Among 14 crystals of space group P4/mmm that contain sulfur, one with a volume per atom of 24.8 Å³, within 0.3 Å³, is sought. Candidates are calculated one at a time with PBEsol in VASP. The mean atomic mass of each candidate is already known and is listed below.

| candidate | mean atomic mass (u) |
|---|---|
| SrHf2W2S6 | 91 |
| La8Te3SO8 | 83 |
| Zn2SeS | 60 |
| LuTi2S4I | 66 |
| HgGeTeS | 108 |
| CdSnSeS | 86 |
| AlCdS2F | 45 |
| Li5AgSO2 | 23 |
| Hg2SeS | 128 |
| LuPb2AsS6 | 86 |
| Cd2SeS | 84 |
| YPbS2 | 90 |
| Zn4Bi2S | 102 |
| Eu2SeS | 104 |

Earlier results for crystals of space group P4/mmm that contain sulfur show that those with a higher mean atomic mass mostly have a larger volume per atom. The choice of candidate follows this rule.

For CdSnSeS, the first candidate, the volume per atom comes out as 23.0 Å³. Since the result is too low, Eu2SeS is taken next, with its higher mean atomic mass of 104 u. It gives 24.9 Å³. This is the crystal in question, and no further candidates need be examined.